We seek the biaxial strain in the (11-20) plane at which LaLuAl2O6 (P-3m1) attains a band gap of 4.44 eV, within 0.01 eV, using mBJ calculations in VASP 6.6.1. The crystal structures had previously been relaxed with r2SCAN. Calculations are, however, available only at 0, +0.75, +1.5 and +2.25 %, so the answer must be drawn from these settings alone.

The first run, at 0 %, gives 4.54 eV.

+0.75 % is taken next, because the first run, made at the outermost setting, returned a value that was too high and so left only one direction open. The value at +0.75 % is 4.49 eV.

On a linear estimate, the target should be met at approximately +1.50 %. The closest setting on offer is +1.5 %, and there the result is 4.44 eV.

The target of 4.44 eV is thereby met to within the tolerance, and the search stops here.